### Biaxial strain in the (10-10) plane as a control on the density of IrRu (WC type)

Our target is a density of 17.23 g/cm³ for IrRu (WC type), within 0.02 g/cm³. We vary the biaxial strain in the (10-10) plane and calculate each setting with PBE in VASP. The answer has to come from a fixed set of settings, because runs are possible only at -1, -0.5, 0, +0.5 and +1 %.

At +0.5 %, our first run yields 17.11 g/cm³. The last value is too low, and stretching a crystal usually lowers its density. So we step to 0 %, where the calculation returns 17.23 g/cm³. The result matches 17.23 g/cm³ within the tolerance, which ends the search.